For Al2CoIr (P4/mmm), the strain along [100] under uniaxial stress giving a density of 10.21 g/cm³, with a tolerance of 0.01 g/cm³, was searched for. The calculations were carried out at the PBEsol level using VASP. Calculations can be performed only at the following settings: 0, +0.8, +1.6 and +2.4 %.

At +1.6 %, a value of 10.18 g/cm³ was obtained in the first run. So far the result is too low. It is known that stretching a crystal usually lowers its density. Accordingly, 0 % is chosen as the next setting, and 10.25 g/cm³ is obtained.

A straight line through the last two runs reaches the target at about +0.91 %. The nearest available setting, +0.8 %, was used next and gave 10.21 g/cm³. The target of 10.21 g/cm³ is thus met within the tolerance, and the search is ended after three runs.